The task is to find, among 9 crystals that contain zinc, a crystal with a Debye temperature of 285 K within 3 K. We use Stillinger-Weber in LAMMPS and treat the candidates one by one.

The following table gives, for every candidate, the volume per atom known from earlier calculations.

| candidate | structure | volume per atom (Å³) |
|---|---|---|
| Zn5Cd3S8 | P3m1 | 21.5 |
| Zn3Hg3Se2S4 | P3m1 | 23.4 |
| Zn4TeSe2S | Amm2 | 23.6 |
| ZnCdSe2 | P-4m2 | 25.1 |
| ZnCd2HgS4 | P1 | 23.6 |
| Zn3Te2Se | Imm2 | 26.4 |
| Zn6CdTe5Se2 | R3m | 27.4 |
| Zn2CdS3 | I-4m2 | 21.3 |
| Zn3CdTe2Se2 | Cmm2 | 26.8 |

The choice of the next candidate follows a trend seen in earlier results for crystals that contain zinc: a larger volume per atom mostly comes with a lower Debye temperature.

The first candidate is ZnCdSe2, and its Debye temperature comes out as 261 K.

The value lies below the target. We therefore choose ZnCd2HgS4, with a smaller volume per atom of 23.6 Å³, and obtain 283 K.

This is the crystal the search looks for, and the search ends after two runs.